For TaSbO5 (I4mm), the question is which pressure gives a change in volume per atom of -7.513 % within 0.300 %. It is answered with PBEsol calculations, run in VASP 6.6.1. Calculations can be run only at the settings 2.5, 5, 7.5 and 10 GPa, so the answer has to be taken from among these values.

Starting at 5 GPa, the calculation gives -3.861 %. With the result too high and only one point so far, a second run at 10 GPa is needed. It yields -7.561 %. Since this falls within the tolerance, the search is complete after two runs.